To settle which share of Fe replaced by Mg yields a volume per atom of 9.67 Å³ for FeO (rock salt), within 0.03 Å³, a series of mBEEF calculations was run in VASP 6.6.1. Runs are available at 0, 25, 50, 75 and 100 % and at no other settings.

The first run, at 50 %, gives 9.59 Å³. Since the value is too low and the direction is not yet known, a second run is made at 75 %. It yields 9.44 Å³. On a linear estimate, the target lies at about 37 %. The nearest setting that can be used is 25 %, and it gives 9.73 Å³. The search closes without a match. The target of 9.67 Å³ lies between the results for 25 % and 50 %, two adjacent settings, but both miss by more than the tolerance allows. Of the pair, 25 % comes nearest with 9.73 Å³. Interpolating linearly between them puts the target at about 36 %.

Gathered in one place, the runs look like this, listed from first to last.

| share replaced (%) | volume per atom (Å³) |
|---|---|
| 50 | 9.59 |
| 75 | 9.44 |
| 25 | 9.73 |